### Selection of a candidate from crystals that contain sulfur on the basis of band gap

This section describes a search among 13 crystals that contain sulfur for a band gap of 2.783 eV (tolerance 0.050 eV). Candidates were calculated sequentially with PBEsol+D3 in GPAW 26.7.0. All calculations used structures that had been relaxed beforehand with PBE+D3(BJ). The candidates and their known mean atomic mass are as follows.

\begin{tabular}{lrr}
\hline
candidate & structure & mean atomic mass (u) \\
\hline
Sn2Se3S & Pm & 84.4 \\
Bi4Sb4Te5Se6S & Pm & 123.3 \\
Bi2Sb2Se3S3 & R3m & 99.5 \\
SiS2 & P2\_1/c & 30.7 \\
GaS & P6\_3/mmc & 50.9 \\
SbSBr & Pnma & 77.9 \\
In2SeS & P-3m1 & 85.2 \\
Sn2SeS3 & P3m1 & 68.8 \\
In2SeS & Cm & 85.2 \\
SnS2 & CdI2 type & 60.9 \\
Bi4Sb4TeSe6S5 & Pm & 104.2 \\
GaS & P6\_3mc & 50.9 \\
Bi2Sb2TeSe3S2 & Pm & 109.0 \\
\hline
\end{tabular}

For crystals that contain sulfur, earlier calculations indicate that the band gap is mostly smaller where the mean atomic mass is higher. This relation informed the order in which candidates were examined.

1. The calculation for GaS (P6_3mc), the first candidate, gives 1.442 eV.
2. The result is under the target, so we moved to SiS2, a crystal with a lower mean atomic mass (30.7 u). Its value is 2.792 eV.

This is the crystal sought, identified after two runs.